### Finding a crystal with a set surface energy among films with (10-10) faces

Among 14 films with (10-10) faces, we looked for a surface energy of 0.58 J/m² to within 0.06 J/m², calculating one candidate at a time with PBEsol in GPAW. The mean nearest-neighbour distance of each candidate was already known from earlier calculations and is listed below.

| candidate | crystal structure | film | mean nearest-neighbour distance (Å) |
|---|---|---|---|
| ZrSiC2(10-10) | P6_3mc | 11.4 Å | 1.9351 |
| ZnTe(10-10) | P6_3mc | 8.7 Å | 2.5266 |
| InAs(10-10) | wurtzite | 14.9 Å | 2.6088 |
| Ag2F(10-10) | CdI2 type | 10.2 Å | 2.3649 |
| CuI(10-10) | wurtzite | 14.5 Å | 2.5474 |
| Al2Cu(10-10) | CdI2 type | 4.9 Å | 2.4330 |
| HfGaCo(10-10) | P-62m | 11.9 Å | 2.5001 |
| ZrCdN2(10-10) | R-3m | 5.7 Å | 2.0241 |
| Sc2Al3InN6(10-10) | P31m | 9.8 Å | 1.9162 |
| GeSn(10-10) | NiAs type | 10.0 Å | 2.7905 |
| CoPdSn2(10-10) | P-3m1 | 3.4 Å | 2.5156 |
| GaSb(10-10) | wurtzite | 7.5 Å | 2.6110 |
| Li2Mg3Au(10-10) | P-3m1 | 16.1 Å | 2.7658 |
| AlGa(10-10) | R-3m | 10.0 Å | 2.7745 |

Earlier results had shown that, for films with (10-10) faces, the mean nearest-neighbour distance and surface energy mostly move in opposite directions, a larger mean nearest-neighbour distance going with a lower surface energy. This informed the choice.

A first calculation for InAs(10-10) gave 0.48 J/m².

The value was below the target. We moved to a smaller mean nearest-neighbour distance and took CuI(10-10) (2.5474 Å), which gave 0.16 J/m².

The result for CuI(10-10) moved away from the target, against the rule of thumb, so the mean nearest-neighbour distance was not all that counted. The search went on. Since the result was too low, we chose Ag2F(10-10), with a smaller mean nearest-neighbour distance (2.3649 Å). Its result was 0.70 J/m².

From a linear estimate through the last two results, the target lay near a mean nearest-neighbour distance of 2.4055 Å. Of the candidates left, Al2Cu(10-10) came closest with 2.4330 Å. It gave 1.19 J/m².

Against the rule of thumb, Al2Cu(10-10) took the result further from the target. The mean nearest-neighbour distance alone did not decide it, and we continued. Since the result was too high, we chose ZnTe(10-10), with a larger mean nearest-neighbour distance (2.5266 Å). Its result was 0.55 J/m².

The result was within the tolerance, and the search ended with this crystal.